The aim is to find the biaxial strain in the (110) plane at which the Fermi velocity of HfN (zinc blende) reaches 7.37 ×10⁵ m/s, within 0.01 ×10⁵ m/s. Calculations with PBEsol in VASP 6.6.1 are used to answer this. Calculations are available only at the settings -1, 0, +1 and +2 %.

A first calculation at 0 % gives a value of 7.50 ×10⁵ m/s. Since the result is too high and its dependence on the setting is not yet known, a second calculation is made at -1 %, giving 7.52 ×10⁵ m/s. The value moved away from the target. The search therefore turns to the other side, and a run at +1 % gives 7.45 ×10⁵ m/s. Since the previous step was in the right direction but too short, the search goes further, to +2 %, where the result is 7.37 ×10⁵ m/s. Since this value is within the tolerance of the target value, no further runs are needed.